**Finding the biaxial strain in the (001) plane that gives SrCaCu2O4 (I4/mmm) a chosen in-plane stress**

At which biaxial strain in the (001) plane does the in-plane stress of SrCaCu2O4 (I4/mmm) reach −1.691 GPa, to within 0.400 GPa? Calculations with PBE in VASP answer this. The available settings are -1, -0.5, +0.5 and +1 %, and no others.

First run at +1 %: the result is 3.520 GPa.

The value so far is too high. Since more stretching needs more tensile stress, the next setting is +0.5 %, on the side this points to. It gives 1.795 GPa.

A straight line through the last two runs reaches the target at about −0.51 %. The nearest available setting, −0.5 %, gives −1.915 GPa.

That meets the target of −1.691 GPa within the tolerance, so no further runs are needed.

Each run is listed below in the order it was done.

| strain (%) | in-plane stress (GPa) |
|---|---|
| 1 | 3.520 |
| 0.5 | 1.795 |
| −0.5 | −1.915 |